Which of the crystals of space group Pmm2 has the wanted density?

In this part we want to find which of 11 crystals of space group Pmm2 has a density of 8.78 g/cm³, within 0.30 g/cm³. The density is calculated for one candidate at a time with r2SCAN in VASP.

Here is the mean atomic mass of each candidate, which is known before the search starts.

| candidate | mean atomic mass (u) |
|---|---|
| In4SbN3 | 77.88 |
| CuIrMo2 | 111.92 |
| ZrNbSiGe | 71.21 |
| ZrTiSnPbO6 | 56.10 |
| Al3InAsP3 | 45.45 |
| CoPtW2 | 155.42 |
| Ni6PdPt | 81.71 |
| Ag3P | 88.65 |
| NbCrSiC | 46.25 |
| AlIn5As6 | 87.55 |
| InNi3Au3Sn | 125.06 |

For crystals of space group Pmm2, a higher mean atomic mass usually goes along with a higher density, based on earlier results. This helped us choose the next candidate.

For ZrTiSnPbO6, our first candidate, we get a density of 6.78 g/cm³. This is too low, so next we tried a crystal with a higher mean atomic mass: ZrNbSiGe, whose mean atomic mass is 71.21 u. It gives 6.78 g/cm³. This is lower than we want, so we went to AlIn5As6, whose mean atomic mass of 87.55 u is higher. We get 5.30 g/cm³. Against our rule of thumb, AlIn5As6 ends up further from the target. This shows that the mean atomic mass is not the only thing that counts, so we continued the search. Since the value is too low, the next candidate is CuIrMo2, whose mean atomic mass is higher (111.92 u). Result: 13.02 g/cm³. The linear estimate from the last two results is a mean atomic mass of about 98.54 u. We chose Ag3P, the nearest of those left at 88.65 u, and got 8.61 g/cm³. So this is the crystal we were looking for.